**Pressure as a control on the band gap of W2SeS3 (Cm)**

Using PBE+D3(BJ) in the unnamed code, the pressure is varied until the band gap of W2SeS3 (Cm) lies within 0.010 eV of 0.812 eV. Only the settings 0, 1, 2, 3 and 4 GPa were available for the runs.

With the setting at 2 GPa, the first result is 0.748 eV.

A second run at 1 GPa is needed, because the value is too low and one point alone does not show the direction. It gives 0.805 eV. That result lies close enough to 0.812 eV, so no further run is needed.